For Li3Sb (Fm-3m), the pressure giving a mean nearest-neighbour distance of 2.7654 Å within 0.0050 Å is sought by calculation (SCAN, VASP 6.6.1). The calculations can be done at 0, 1.5, 3 and 4.5 GPa and at no other settings.

At 4.5 GPa the first run gives 2.7336 Å. Value too low at this point. Because pressure usually brings the atoms closer together, the correction points toward 3 GPa. Run at 3 GPa: 2.7625 Å. That meets the target 2.7654 Å within tolerance. Search stopped after two runs.